At what share of Mg replaced by Zn does the volume per atom of MgO (rock salt) come to 9.625 Å³, within 0.020 Å³? This is settled by calculations with PET-OMAD-S in UPET. No settings other than 0, 25, 50, 75 and 100 % were accessible to the calculations.

At 100 %, the first run yields 9.714 Å³.
The value from the first run, made at an extreme setting, exceeds the target. With the search thus confined to one side, 50 % follows and gives 9.550 Å³.
Drawn through the last two runs, a straight line meets the target at about 73 %. The next run is at 75 %, the nearest setting, and gives 9.631 Å³.
With this value inside the tolerance, no further runs are needed.

The table below summarizes every run, arranged in the sequence in which it was performed.

| share replaced (%) | volume per atom (Å³) |
|---|---|
| 100 | 9.714 |
| 50 | 9.550 |
| 75 | 9.631 |